The aim is the biaxial strain in the (0001) plane at which SnSeS (P3m1) has a minimum direct gap of 0.943 eV, to within 0.010 eV. Calculations use PBE+D3(BJ)+SOC in VASP. The crystal structures were relaxed beforehand with PBE+D3(BJ). The choice is limited to -0.5, 0, +0.5 and +1 %, since calculations are possible at these settings and at no others.

At 0 %, the first calculation gives 1.170 eV.
Since the result is too high and a single run says nothing about direction, +1 % is tried next. The result is 0.948 eV.
That result is within the tolerance, and the search stops after two runs.